TiPt2Se4S2 (single layer): reaching a target mean nearest-neighbour distance by varying the strain along a shortest lattice vector under uniaxial stress

Here I looked for the strain along a shortest lattice vector under uniaxial stress that gives TiPt2Se4S2 (single layer) a mean nearest-neighbour distance of 2.4292 Å, allowing a deviation of 0.0005 Å. All runs used GFN1-xTB in tblite. One thing to be aware of is that the setting cannot be varied freely. Runs are possible at -2, -1, 0, +1 and +2 % and at no other values.

At 0 %, the starting point, the result is 2.4314 Å. The current result is too high, and stretching a crystal usually moves its atoms apart. Putting those two together, the next setting to try was -1 %. It gave 2.4290 Å.

That is close enough to 2.4292 Å, so no further runs were needed. By interpolation between the runs, the setting for exactly 2.4292 Å is about -0.92 %.